# Selection from crystals of space group R32 by formation energy

Which of 10 crystals of space group R32 has a formation energy of −1.596 eV/atom, within 0.070 eV/atom, is examined here with PBEsol in VASP, the formation energy being calculated for one candidate at a time. As a starting point, the volume per atom of each candidate, as determined in earlier calculations, is shown below.

| candidate | volume per atom (Å³) |
|---|---|
| GaCu3O3 | 11.381 |
| Zr3Hf2Al | 21.044 |
| TiAl5 | 15.987 |
| SrLaFe2O6 | 11.009 |
| HfTi2N3 | 10.314 |
| Sc5BN6 | 12.230 |
| Ag5Sb | 17.896 |
| GaAg3O3 | 14.377 |
| Nb3Al2W3 | 16.046 |
| KCd2BO3F2 | 19.702 |

The choice of candidates was guided by earlier results for crystals of space group R32, according to which those with a larger volume per atom mostly show a higher formation energy. The first crystal examined is SrLaFe2O6, and its formation energy is −2.344 eV/atom. To raise the result, a crystal with a larger volume per atom is selected: GaAg3O3 (14.377 Å³). Its calculation yields −0.437 eV/atom. The last two results, joined by a straight line, indicate a volume per atom of approximately 12.330 Å³. The candidate closest to this, Sc5BN6 (12.230 Å³), gives −1.599 eV/atom. The candidate meeting the target is Sc5BN6, with −1.599 eV/atom.